The target is a formation energy of -1.097 eV/atom, within 0.040 eV/atom, among 11 crystals that contain aluminium. Each candidate's formation energy is calculated in turn with PBE in VASP 6.6.1. Below is the volume per atom of each candidate, taken from earlier calculations.

```
candidate	structure	volume per atom (Å³)
TbMg4Al4Ni4	I4/mmm	15.92
V2Al5Ge5	Cmcm	16.73
Ta2AlCu	P4/mmm	15.98
Y3Al3NiPd2	P-6	19.54
Ho4Al12Co	Im-3m	18.45
AlN	NiAs type	8.61
InAlN2	P3m1	13.27
AlGa3Bi4	P-43m	33.50
Al2BAsN4	Pm	9.77
Sc4AlInN6	Pmmn	11.35
BaTiAl4Au4	P4mm	20.65
```

Earlier results for crystals that contain aluminium point to a rule that holds for most of them: a larger volume per atom goes with a higher formation energy. The candidates were picked on that basis. First candidate: InAlN2, giving -0.534 eV/atom. The result is above the target, so I took AlN, with a smaller volume per atom of 8.61 Å³. It gives -1.082 eV/atom. That meets the target of -1.097 eV/atom, and the search stops after two runs.